### The density across crystals that contain oxygen and the search for a target value

Among 15 crystals that contain oxygen, we look for a density of 6.192 g/cm³, within 0.100 g/cm³, and run TPSS in VASP 6.6.1 on one candidate at a time.

Each candidate comes with a known mean atomic mass, listed below.

```
candidate,structure,mean atomic mass (u)
Zn3CdO4,I-42m,47
MgSO4,I-4,20
ScNbPb2O6,Pmm2,65
Hf2TiPb3O9,Pm,78
Mg2GeO4,spinel,26
Zr2HfTiO8,P1,45
Ba2TaBiO6,P4/mmm,76
Mg2HfTiO6,Fm-3m,37
ZrSnO3,cubic perovskite,52
ZrO,P-62m,54
ScTaSn2O6,Amm2,56
Ba2AlOsO6,Fm-3m,59
Sr2HfTiO6,Fm-3m,50
WMoO6,Fm-3m,47
ZnGa4CdO8,F-43m,42
```

Earlier results for crystals that contain oxygen show that those with a higher mean atomic mass mostly have a higher density. This guides the choice of candidates.

Zr2HfTiO8 comes first and gives 6.556 g/cm³. The result exceeds the target. We therefore pick ZnGa4CdO8, whose mean atomic mass is lower at 42 u, and obtain 6.199 g/cm³. This crystal meets 6.192 g/cm³, and the search concludes.